Target: minimum optical phonon frequency of CuSn (NiAs type) at 127 cm⁻¹ ± 1 cm⁻¹. Variable: pressure. Method PBEsol, program unnamed. Runs are available only at 0, 2, 4 and 6 GPa.

Run 1, at 0 GPa: 116 cm⁻¹.

Result of the first run is below the target. That run already sat at the limit of the range, so the search can only move one way. 4 GPa gives 127 cm⁻¹.

That meets the tolerance. No further runs needed.